# Which of the point defects in crystals that contain calcium has the wanted defect formation energy

Which of 10 point defects in crystals that contain calcium has a defect formation energy of 7.432 eV, within 0.200 eV? The defect formation energy is calculated with r2SCAN+rVV10 in the unnamed code, one candidate at a time. Earlier calculations give the outward shift of the neighbours of each candidate:

| candidate | crystal structure | defect | mean outward shift of neighbours (Å) |
|---|---|---|---|
| SrCaCu2P2 | P-3m1 | Ca vacancy, cell of 23 atoms | −0.03 |
| CaTi2PbO6 | P4mm | Ca-on-Ti antisite (site 2 of 2), cell of 40 atoms | 0.19 |
| CaCl2O4 | – | Ca vacancy, sheet, cell of 27 atoms | 0.40 |
| CaCuP | P6_3/mmc | Ca vacancy, cell of 23 atoms | −0.02 |
| CaC2 | I4/mmm | Ca vacancy, cell of 47 atoms | 0.04 |
| CaHf2PbO6 | Imm2 | O vacancy (site 1 of 3), cell of 39 atoms | 0.11 |
| CaSO4 | Cmcm | Ca vacancy, cell of 47 atoms | 0.07 |
| Ca3SnO | Pm-3m | Sn vacancy, cell of 34 atoms | 0.05 |
| CaNi3O4 | Pm-3n | O vacancy, cell of 31 atoms | −0.02 |
| CaAl8Au4Si | P4mm | Au vacancy (site 3 of 4), cell of 27 atoms | −0.12 |

For point defects in crystals that contain calcium, earlier results link a larger outward shift of the neighbours to a higher defect formation energy in most cases, which helps pick the next candidate.

First: the Ca vacancy in CaCuP. Result: 3.823 eV.

Too low. Next comes the Ca-on-Ti antisite in CaTi2PbO6, with a larger outward shift of the neighbours of 0.19 Å. Result: 7.449 eV.

This crystal meets the target of 7.432 eV, and the search ends after two runs.